Selecting among crystals of space group C2/m that contain sulfur by Young's modulus

Out of 10 crystals of space group C2/m that contain sulfur, one with a Young's modulus of 53.6 GPa is wanted, within 0.7 GPa. The Young's modulus of each candidate is calculated separately, with PET-MAD-S 1.6+D3(BJ) in UPET.

The table below lists the formation energy of every candidate, taken from earlier calculations.

| candidate | formation energy (eV/atom) |
|---|---|
| NaIn2AgS4 | -0.87 |
| HfPtS4 | -1.12 |
| GeSeS | -0.27 |
| Sb4Te3S3 | -0.19 |
| Bi6Te3Se4S2 | -0.37 |
| Li2ScBiS4 | -1.53 |
| Nb2Sn3S10 | -0.82 |
| TiSn4S10 | -0.78 |
| Bi2TeSeS | -0.43 |
| Bi4Te2Se3S | -0.42 |

For crystals of space group C2/m that contain sulfur, earlier results indicate that the Young's modulus is mostly lower where the formation energy is higher. The choice of candidates follows this trend.

Starting with Nb2Sn3S10, the calculated Young's modulus is 58.9 GPa.

This is too high, so the next candidate has a higher formation energy: Bi2TeSeS, whose formation energy is -0.43 eV/atom. It gives 40.6 GPa.

A linear estimate from the last two results places the target near a formation energy of -0.71 eV/atom. The closest remaining candidate is TiSn4S10 (-0.78 eV/atom), which gives 56.2 GPa.

After three runs, the search ends without a match. The results so far, together with the rule that guided the search, place the wanted crystal at a formation energy between -0.78 eV/atom and -0.43 eV/atom. None of the remaining candidates falls in that range. The closest result was that of TiSn4S10, at 56.2 GPa.